The share of P replaced by As is sought at which the band gap of CsZnBP2O8 (P-1) comes to 3.909 eV (tolerance 0.050 eV). Method: LDA in VASP 6.6.1. The calculations can be run at 0, 25, 50, 75 and 100 % and at no other setting.

The first run, at 0 %, gives 5.175 eV. Since the first run, at an end setting, already gave a value that is too high, only one side is left. Next: 50 %, giving 4.014 eV. Not far enough yet. Further on, at 100 %, the result is 3.582 eV. The target lies between the results at 50 % and 100 %, so 75 % comes next and gives 3.782 eV. The target 3.909 eV lies between the results for 50 % and 75 %, but neither is within the tolerance. Closest is 50 %, with 4.014 eV. A straight line between the two reaches the target at about 61 %.